The target is an effective electron mass of 0.33 mₑ, within 0.05 mₑ, and the candidates are 12 crystals that contain scandium. Calculations with PBE in VASP 6.6.1 are run for one of them at a time.

Earlier calculations give the band gap of each candidate, as listed below.

```
candidate       structure  band gap (eV)
Sc2Al3InN6             P1            2.7
ScInCdO4             Imma            1.8
Li2Sc2SiGe3O12         P1            3.9
ScGa3O6                R3            3.1
Sr2ScTaO6            C2/m            3.4
ScGaInN3             C2/m            1.7
ScAl2In2N5           C2/m            1.8
LuScO3               R-3c            3.4
La3ScO6                Cm            3.1
ScAlN2              P-6m2            1.7
ScTaO4             P2_1/c            3.7
LaScTaNbO8            I-4            3.6
```

We are guided by earlier results for crystals that contain scandium, in which those with a larger band gap mostly show a larger effective electron mass.

First we calculate ScAl2In2N5 and obtain 0.20 mₑ. The result falls short of the target. Next comes Sc2Al3InN6, with a larger band gap of 2.7 eV, and it gives 0.37 mₑ. With this crystal the target of 0.33 mₑ is met, and the search ends after two runs.